The task is to find, among 10 crystals of space group P3m1, a crystal with a bulk modulus of 54 GPa, give or take 6 GPa. We compute the candidates one by one with PET-OMat-S in UPET 0.3.1.

The table lists the mean nearest-neighbour distance of each candidate from earlier calculations.

```
candidate    mean nearest-neighbour distance (Å)
CdGeAsN                                    2.109
Al3Ga2InSb6                                2.715
CoNiCu2                                    2.482
ZrHf2B2C                                   2.362
Si12Sn3C                                   2.268
Ga3P2N                                     2.179
ZnCd2Hg3Te6                                2.826
Cd6Te3Se2S                                 2.717
ZrHf2C2N                                   2.296
Ga8P3N5                                    2.068
```

We use a trend from earlier results for crystals of space group P3m1: where the mean nearest-neighbour distance is larger, the bulk modulus is mostly lower.

First candidate: ZnCd2Hg3Te6, with 34 GPa. Since the result is too low, the next candidate has a smaller mean nearest-neighbour distance: Al3Ga2InSb6, at 2.715 Å, giving 43 GPa. The value is below the target. We move to a smaller mean nearest-neighbour distance and try ZrHf2B2C (2.362 Å), which gives 181 GPa. This is too high, so we pick a crystal with a larger mean nearest-neighbour distance: CoNiCu2, at 2.482 Å. It gives 167 GPa. Across four runs, the search did not reach its goal. The data and the guiding rule place the wanted mean nearest-neighbour distance between 2.482 Å and 2.715 Å. There is no untried candidate in that interval. The nearest value was 43 GPa, for Al3Ga2InSb6.